The lattice parameter c of AlInAsP (R3m) as a function of share of Al replaced by Ga

The question for AlInAsP (R3m) is which share of Al replaced by Ga puts its lattice parameter c at 7.126 Å, allowing 0.001 Å either way. We find out with PET-OMAD-S calculations in UPET 0.3.1. The settings available for the runs were 0, 33.3, 66.7 and 100 %, and no others.

Our first run is at 66.7 %, and it comes out at 7.123 Å.
The result falls short of the target, and one run gives no direction, so the next run is at 100 %. It gives 7.126 Å.
Since the result now agrees with the target within the tolerance, no further runs are needed.